I wanted to know at which share of H replaced by I the longitudinal speed of sound of LiH (rock salt) reaches 4.88 km/s, within 0.40 km/s. I answered this with calculations using PBEsol in VASP. The answer has to come from runs at 0, 25, 50, 75 and 100 %, as I cannot run at any other setting.

The first run, at 0 %, gives 10.78 km/s. My first run used a setting at one end of the range, and its value came out too high. That leaves only the settings on one side, so I ran 50 % next. It gives 3.90 km/s. With the target between the values at 0 % and 50 %, I chose 25 % for the next run. It gives 4.97 km/s. The result meets the target of 4.88 km/s within the tolerance, so the search ends after three runs.